Finding a crystal with a chosen maximum zone-centre phonon frequency without LO shift among crystals of space group C2/m

Among 14 crystals of space group C2/m, we look for one whose maximum zone-centre phonon frequency without LO shift comes to 604 cm⁻¹, allowing 20 cm⁻¹ either way. We calculate the maximum zone-centre phonon frequency without LO shift with MACE-MPA-0 in MACE, one crystal at a time. For each candidate, the mean nearest-neighbour distance is already known from earlier calculations. The table that follows lists them.

```
candidate	mean nearest-neighbour distance (Å)
TaNb3P4	2.4564
Li3V2SbO6	2.0789
CuRu	2.5127
La2MnAlO6	2.0208
Sc5AlN6	2.1955
Hf2Ge3O10	1.9297
MoSiGe	2.6147
LaMg2TaO6	2.0249
Sr4CuAgO8	2.1239
ZrHf3N4	2.2551
Nb2Co7	2.4286
TaWSi2Ge2	2.6843
Ni8PtRu3	2.5470
Ba2YCu5S6	2.4506
```

Earlier calculations on crystals of space group C2/m show a trend that guides our choice: crystals of this kind with a larger mean nearest-neighbour distance mostly have a lower maximum zone-centre phonon frequency without LO shift. To begin, we calculate ZrHf3N4 and obtain a maximum zone-centre phonon frequency without LO shift of 471 cm⁻¹. Too low, so next comes Li3V2SbO6 with a smaller mean nearest-neighbour distance of 2.0789 Å, giving 483 cm⁻¹. Too low. So the next pick has a smaller mean nearest-neighbour distance. Hf2Ge3O10, with 1.9297 Å, gives 756 cm⁻¹. The last two results define a straight line, and that line meets the target at a mean nearest-neighbour distance of about 2.0128 Å. Of the remaining candidates, La2MnAlO6, with 2.0208 Å, is the best match. It gives 612 cm⁻¹. This falls within the tolerance, so the search is complete after four runs, and this crystal is our answer.